### Search over pressure for a chosen volume per atom of Na2TaNbO6 (Pmm2)

For Na2TaNbO6 (Pmm2), the pressure is varied until the volume per atom reaches 12.072 Å³ within 0.040 Å³. All runs use SevenNet-0 in SevenNet 0.13.0. Runs are available only at the following settings: 0, 3, 6, 9 and 12 GPa.

At 3 GPa, the first run yields 12.618 Å³. The result is too high, and because pressure lowers the volume per atom, the search moves to 6 GPa. This run gives 12.406 Å³. The last two runs define a straight line that meets the target at about 10.7 GPa. The nearest possible setting, 12 GPa, yields 12.055 Å³. The target of 12.072 Å³ is met within the tolerance after three runs.